Question: at which biaxial strain in the (010) plane does the density of Hf2SnPbO6 (Amm2) reach 9.548 g/cm³, within 0.020 g/cm³? We answer this with LDA calculations in VASP 6.6.1. Runs are only possible at -1, 0, +1 and +2 %.

Run 1 is at 0 % and gives 9.442 g/cm³. The search stands at a value that is too low. It is known that stretching a crystal usually lowers its density. Following that, the next setting is -1 %. It gives 9.555 g/cm³. That is close enough to 9.548 g/cm³. We stop after two runs.